The aim was to find which of 8 indium-doped crystals that contain tellurium has a substitution energy of 0.940 eV to within 0.040 eV. Candidates were calculated one after another with the unnamed plane-wave code at the PBEsol level. Below, the change in volume per atom known from earlier calculations is tabulated for each of the candidates.

```
candidate  crystal structure                                                                defect  change in volume (%)
ZnCdHgTe3               P3m1  In-doped, −2.4% biaxial strain in the (0001) plane, cell of 24 atoms                  1.22
Cd4TeS3                 R-3m                                            In-doped, cell of 32 atoms                  0.39
Cs2TeCl6               Fm-3m                                            In-doped, cell of 36 atoms                 -1.45
Zn5CdTe5S               P3m1                                            In-doped, cell of 48 atoms                  0.58
GaAgTe2                I-42d                                            In-doped, cell of 32 atoms                  1.28
Cd4Te3Se                  Pm                                            In-doped, cell of 32 atoms                  1.11
ZnCd2Te3                Imm2                                            In-doped, cell of 30 atoms                  2.65
MgHg4Te5               I-4m2                                            In-doped, cell of 30 atoms                  1.08
```

The choice of the next candidate was based on earlier results for indium-doped crystals that contain tellurium, according to which a larger change in volume per atom is mostly accompanied by a higher substitution energy.

A value of 0.068 eV was obtained for the first candidate, In-doped GaAgTe2.

A crystal with a larger change in volume per atom was required, since the result was too low. For In-doped ZnCd2Te3, with 2.65 %, the calculation yielded 0.967 eV.

Agreement within the tolerance was thereby obtained, and the search among the crystals was ended after two runs.